For Cu (fcc), we look for the pressure at which the Debye temperature comes to 375.80 K, allowing a deviation of 1.00 K. Each run uses PET-OMAD-S in UPET. Calculations are available only at the following settings: 0, 1.5, 3 and 6 GPa.

At 0 GPa, the first result is 350.79 K. Here the first result is too low, and it came from an extreme setting. That leaves settings on one side only. Taking 1.5 GPa next, we obtain 357.26 K. Next, a straight line through the two latest points suggests about 5.8 GPa. The nearest available choice, 6 GPa, yields 375.63 K. With this result inside the tolerance, the search ends after three runs.